## Pressure as a control on the density of HfVSiC (R3m)

The task was to find the pressure that brought the density of HfVSiC (R3m) to 8.64 g/cm³, within 0.04 g/cm³. Calculations were done with CHGNet 0.3.0 in the chgnet package. The search was limited to the settings for which runs were possible, namely 0, 5, 10 and 20 GPa.

The search began at 0 GPa, with a result of 8.24 g/cm³. So far the value had been too low. As pressure raises the density, the search continued at 5 GPa, where the result was 8.47 g/cm³. From a straight line through the last two points, the target lay at about 8.7 GPa. The run at 10 GPa, the nearest setting, gave 8.66 g/cm³. This was within the tolerance, and the search ended after three runs.